**Screening crystals that contain lithium for a target minimum direct gap**

We look among 13 crystals that contain lithium for one with a minimum direct gap of 2.81 eV, within 0.10 eV. Each candidate is calculated separately with PBE in Quantum ESPRESSO 7.5. Previous calculations have already given the formation energy of all candidates, summarised below.

```
candidate   structure  formation energy (eV/atom)
LiAgGeO3         Pmm2                     −1.2745
LiYTeO           P3m1                     −1.8593
LiLaSn2O6       Fm-3m                     −1.9309
Li4AgI5          R-3m                     −1.0908
Li4AgCl5       I4/mmm                     −1.5538
LiGaO2           P3m1                     −1.8262
CaLi2Si2O6        R-3                     −2.4521
Li4SiCO6           C2                     −2.0301
NaLiTa2Se6         R3                     −0.7291
LiInTe2         P-4m2                     −0.6260
Li6I3N           I4/m                     −0.9591
CsLiTa2O6         R3m                     −2.4829
LiNbGeO5         Pnma                     −2.2244
```

For crystals that contain lithium, earlier results suggest a simple rule: a higher formation energy usually means a smaller minimum direct gap. We let this rule steer the search.

1. For Li4SiCO6, the first crystal we calculate, the minimum direct gap is 3.73 eV.
2. The value exceeds the target. Next is Li4AgCl5, with a higher formation energy, namely −1.5538 eV/atom. The calculation gives 3.81 eV.
3. This is a step in the wrong direction: Li4AgCl5 moved away from the target even though the formation energy suggested otherwise. We carry on. Since the result exceeds the target, the next candidate should have a higher formation energy. Li4AgI5 is chosen (−1.0908 eV/atom), and 2.86 eV is obtained.

That makes it the crystal we set out to find.